**Search among crystals that contain silicon for a crystal with the wanted minimum direct gap**

Which of these 15 crystals that contain silicon comes to a minimum direct gap of 6.025 eV within 0.200 eV? Candidates are taken one at a time, with HSEsol calculations in the unnamed code. The crystal structures had been relaxed beforehand with PBE. The mean atomic mass of every candidate is already known and is listed below.

| candidate | structure | mean atomic mass (u) |
|---|---|---|
| ZrSiC2 | P3m1 | 36 |
| Zr3Si3N8 | P-6 | 34 |
| SiGe | R-3m | 50 |
| TiSi2SnO8 | Cmmm | 29 |
| SiO2 | C222_1 | 20 |
| SnSiO4 | P-42_1m | 35 |
| Zr2TiSiO8 | Cmm2 | 32 |
| SiC | wurtzite | 20 |
| TiSi2O6 | C2 | 22 |
| Na2Si2O5 | P4/mmm | 20 |
| ZrSiO4 | P-42_1m | 31 |
| SiGe3 | R-3m | 61 |
| SiSn3O8 | Pmmm | 43 |
| ZnSiO3 | C2/m | 28 |
| Si3Sn | R3m | 51 |

Among crystals that contain silicon, a higher mean atomic mass has mostly gone with a smaller minimum direct gap in earlier results. The search uses this as a guide.

1. Starting with ZrSiC2: 1.263 eV.
2. That is too low, so a crystal with a lower mean atomic mass is next: SiO2, whose mean atomic mass is 20 u. It gives 7.300 eV.
3. The last two results, joined by a straight line, point to a mean atomic mass of about 23 u. Running TiSi2O6 (22 u), the nearest remaining, gives 5.967 eV.

This is the crystal we were looking for, so the search stops here.